I wanted to find the pressure at which the mean nearest-neighbour distance of Se (P3_221) reaches 2.4074 Å, within 0.0020 Å, using r2SCAN+D3(BJ) calculations in VASP. The available settings are limited to 0, 2, 4 and 6 GPa, and I have no runs at any other value.

Starting point: 6 GPa, result 2.4139 Å. I started at the end of the available range and got a value that was too high. That leaves only the settings on one side, and I continued with 2 GPa, which gave 2.3979 Å. A straight line through the last two runs reaches the target at about 4.4 GPa. The nearest available setting is 4 GPa, which gave 2.4073 Å. The result lies within the tolerance of the target, so no further runs are needed.